# Finding the isotropic strain that gives ZnSnAs2 (chalcopyrite) a chosen shortest interatomic distance

At which isotropic strain does the shortest interatomic distance of ZnSnAs2 (chalcopyrite) reach 2.419 Å, to within 0.004 Å? Calculations with PBEsol in the unnamed code are used to find out. Calculations can be run only at the following settings: -3, -2.25, -1.5, -0.75 and 0 %.

The first run, at 0 %, gives 2.449 Å.
So far the result is too high. Given that stretching the lattice lengthens the bonds, the setting on the side indicated is -0.75 %, and it yields 2.428 Å.
We are closer but not yet there. A run further on, at -1.5 %, yields 2.408 Å.
The target of 2.419 Å lies between the results for -1.5 % and -0.75 %, which are neighbouring settings, yet neither result falls within the tolerance. The closer of the two is -0.75 %, with 2.428 Å. A straight line between the two results reaches the target at about -1.09 %.

Below, the runs just described are listed in the order in which they took place.

| strain (%) | shortest distance (Å) |
|---|---|
| 0 | 2.449 |
| -0.75 | 2.428 |
| -1.5 | 2.408 |